The question is which biaxial strain in the (001) plane gives Cs2YAgCl6 (Fm-3m) a volume per atom of 28.66 Å³, within 0.07 Å³. It is answered by calculations with LDA, carried out in CP2K. Calculations are available only at the following settings: -2, -1, 0, +1 and +2 %.

The first setting tried is -2 %, and the value there is 27.41 Å³. It is known that stretching a crystal usually gives it more volume. With the current value too low, the next run therefore uses -1 % and returns 27.73 Å³.

A linear estimate from the last two runs puts the target at about +1.9 %. The closest setting available is +2 %, and it gives 28.71 Å³. That is close enough to 28.66 Å³, and no further runs are made. In total three runs were needed.